# The pressure at which CsLuTi2O6 (Amm2) reaches a target effective hole mass

For CsLuTi2O6 (Amm2), we search for the pressure that gives an effective hole mass of 1.396 mₑ within 0.009 mₑ. The calculations use r2SCAN in VASP. Calculations are possible at 0, 1.5, 3, 4.5 and 6 GPa and at no intermediate or further settings.

At 6 GPa, the first run yields 1.377 mₑ. A first result below the target at the outermost setting leaves only one direction open. The search therefore turns to 3 GPa and finds 1.467 mₑ. Between 3 GPa and 6 GPa the result passes the target, so we run at 4.5 GPa next. This gives 1.421 mₑ. No available setting meets the target. The neighbours 4.5 GPa and 6 GPa bracket 1.396 mₑ, yet both miss it by more than the tolerance. 6 GPa comes closest, at 1.377 mₑ, and linear interpolation places the target near 5.4 GPa.

The runs described so far appear in the following table in the order of their completion.

```
pressure (GPa),hole mass (mₑ)
6,1.377
3,1.467
4.5,1.421
```